Which of 8 films that contain aluminium has an ionisation energy of 5.069 eV, within 0.050 eV? We calculate the ionisation energy one candidate at a time with vdW-DF in SIESTA. We take the structures from an earlier relaxation with PBE.

For each candidate, we already know the band gap from previous calculations. The table collects these values.

<table>
<tr><th>candidate</th><th>crystal structure</th><th>film</th><th>band gap (eV)</th></tr>
<tr><td>Al2O3(0001)</td><td>R-3c</td><td>4.4 Å</td><td>3.393</td></tr>
<tr><td>Al3Ga2As5(100)</td><td>–</td><td>8 Å, As at the surface</td><td>1.353</td></tr>
<tr><td>Al6Ga4As5P5(100)</td><td>–</td><td>8 Å, P at the surface</td><td>1.424</td></tr>
<tr><td>Al2PN(11-20)</td><td>R3m</td><td>3.5 Å</td><td>2.765</td></tr>
<tr><td>Al5As2N3(100)</td><td>I-4m2</td><td>3.5 Å</td><td>0.379</td></tr>
<tr><td>AlGaO3(100)</td><td>C2/m</td><td>11.8 Å</td><td>3.074</td></tr>
<tr><td>AlGa4As5(010)</td><td>Cm</td><td>4.1 Å</td><td>1.750</td></tr>
<tr><td>Al6Ga4Sb5As5(100)</td><td>–</td><td>8 Å, Sb at the surface</td><td>0.764</td></tr>
</table>

Earlier results for films that contain aluminium show that those with a larger band gap mostly have a higher ionisation energy. We use this to guide the choice. The first candidate is AlGaO3(100), and its ionisation energy comes out as 7.017 eV. The result is too high. Next comes Al6Ga4Sb5As5(100), whose band gap is smaller at 0.764 eV, and it yields 4.550 eV. A straight line through the last two results puts the target at a band gap of about 1.250 eV. Of the crystals left, Al3Ga2As5(100) comes nearest, with 1.353 eV. It gives 5.264 eV. The search ends here without a match. The results so far and the search rule place the wanted crystal at a band gap between 0.764 eV and 1.353 eV, but none of the untried candidates falls in that range. The closest result is that of Al3Ga2As5(100), at 5.264 eV.